Crystals of space group Pm that contain sulfur: selection by band gap

Candidates are drawn from 13 crystals of space group Pm that contain sulfur, and for each in turn the band gap is calculated with r2SCAN in VASP. The aim is a value of 3.1 eV, within 0.1 eV. The calculations start from structures relaxed beforehand with LDA. The known mean atomic masses of the candidates are as follows.

\begin{tabular}{lr}
\hline
candidate & mean atomic mass (u) \\
\hline
Mg3ZnCd4S8 & 52.8 \\
Mg3Zn2Cd3S8 & 49.8 \\
CdCoSb2S2 & 79.8 \\
ZrHf3Pb4S12 & 92.0 \\
Zn8Cd2Te5Se4S & 86.7 \\
Mg3Zn4CdS8 & 44.0 \\
Zn8Cd2TeSe4S5 & 67.6 \\
Na2H2SO & 16.0 \\
Ta3VS10 & 65.3 \\
Zr3HfPb4S12 & 83.3 \\
Mg3Zn5S8 & 41.0 \\
Zn8Cd2Te3Se4S3 & 77.1 \\
TaVS5 & 56.0 \\
\hline
\end{tabular}

For crystals of space group Pm that contain sulfur, earlier calculations indicate that the band gap is mostly smaller where the mean atomic mass is higher. The selection of candidates follows this trend.

For TaVS5, the first candidate, the band gap comes out at 0.0 eV.

The result falls short of the target. The next candidate is therefore Na2H2SO, whose mean atomic mass is lower at 16.0 u, and it yields 3.8 eV.

The value lies above the target, so Mg3Zn5S8, whose mean atomic mass of 41.0 u is higher, is calculated next, giving 3.1 eV.

As the value meets the target of 3.1 eV within the tolerance, the search ends with this crystal.